The aim is to find, among 11 films with (11-20) faces, one with an ionisation energy of 5.07 eV, give or take 0.02 eV. Candidates are calculated one by one with PBE+D3(BJ) in VASP 6.6.1. The structures used here had been relaxed beforehand with a different method, r2SCAN.

Earlier calculations already give the band gap of each candidate:

| candidate | crystal structure | film | band gap (eV) |
|---|---|---|---|
| AlInSbP(11-20) | R3m | 6.5 Å | 0.460 |
| Al4Sb3As(11-20) | R3m | 4.3 Å | 1.598 |
| In5Sb2P3(11-20) | R3m | 4.3 Å | 1.480 |
| AlGa2InSb4(11-20) | R3m | 11.0 Å | 0.589 |
| MgZnSe2(11-20) | P3m1 | 10.4 Å | 2.304 |
| GaAs(11-20) | wurtzite | 4.1 Å | 1.809 |
| Al5SbAs3P(11-20) | R3m | 8.1 Å | 0.979 |
| InN(11-20) | wurtzite | 5.4 Å | 0.356 |
| KSrCO3F(11-20) | P-6m2 | 13.1 Å | 3.620 |
| Al4GaSb5(11-20) | R3m | 4.3 Å | 1.400 |
| Hg3TeS2(11-20) | P3m1 | 4.4 Å | 1.268 |

For films with (11-20) faces, earlier data suggest the band gap and the ionisation energy mostly rise together: a larger band gap usually means a higher ionisation energy. This steers the search.

Candidate one is KSrCO3F(11-20), and it gives 5.42 eV.

That is too high, so a crystal with a smaller band gap is next: GaAs(11-20), whose band gap is 1.809 eV. It gives 5.49 eV.

The result for GaAs(11-20) moved away from the target, against the rule of thumb, so band gap is not all that counts. The search goes on. We are above the target, so I chose AlInSbP(11-20), which has a smaller band gap (0.460 eV). The calculation gives 5.08 eV.

This is the crystal we were looking for, found after three runs.